This search sought the biaxial strain in the (001) plane giving In2AsN (P-4m2) a volume per atom of 20.964 Å³, within 0.030 Å³. All runs used PET-MAD-S 1.6 with UPET. Runs were possible only at -3, -2, -1 and 0 %.

Run 1 was made at 0 % and gave 21.299 Å³. The last value came out too high. As stretching a crystal usually gives it more volume, the appropriate side was clear, and −1 % produced 21.136 Å³.

A straight line through the last two runs reached the target at about −2.1 %. The nearest available setting, −2 %, gave 20.964 Å³. The tolerance was met at this point, and the search for 20.964 Å³ was complete.

The runs were carried out in the following order.

```
strain (%),volume per atom (Å³)
0,21.299
-1,21.136
-2,20.964
```